Among 12 crystals that contain tungsten, we seek one with a formation energy of −0.517 eV/atom (within 0.030 eV/atom). Candidates are calculated singly, with LDA in SIESTA, until one meets this.

The table below lists the mean nearest-neighbour distance of each candidate, taken from earlier calculations.

```
candidate	mean nearest-neighbour distance (Å)
Ta6WB7 (C2/m)	2.2440
WS3 (ReO3 type)	2.3062
HfWO4 (P2_1)	2.0303
WMo2 (Fmmm)	2.7024
WMo2SnTe8 (P3m1)	2.8248
CuWSe4 (P2/m)	2.4632
WMo3Te7Se (P3m1)	2.6835
Hf2TiWC4 (C2/m)	2.1863
WN (rock salt)	2.1492
Nb3WTe8 (Imm2)	2.7565
V3W (P4/mmm)	2.5895
TiTa2W2C5 (C2/m)	2.1361
```

Among crystals that contain tungsten, a larger mean nearest-neighbour distance has mostly gone together with a higher formation energy in earlier results, and this is used to choose among the candidates.

We start with WN. Its formation energy is −0.315 eV/atom. The result is above the target. We therefore move to a smaller mean nearest-neighbour distance and take HfWO4 (2.0303 Å), which gives −3.031 eV/atom. From the last two results, a straight line suggests a mean nearest-neighbour distance of about 2.1404 Å. The remaining candidate closest to this is TiTa2W2C5 (2.1361 Å), giving −0.506 eV/atom. This crystal meets the requirement, and the search is complete.